# Finding the biaxial strain in the (100) plane that sets the density of KNaMg2As2 (P4mm)

Goal: the biaxial strain in the (100) plane where KNaMg2As2 (P4mm)'s density comes to 2.767 g/cm³, within 0.010 g/cm³. Calculations are done with PET-OMAD-S in UPET. We can run the calculation at -1.5, 0, +1.5 and +3 % only.

The calculation at 0 % comes first. It gives 2.915 g/cm³. So far the value is too high. Since stretching a crystal usually lowers its density, we move to +3 %. The result is 2.773 g/cm³. This is within the tolerance. The search ends.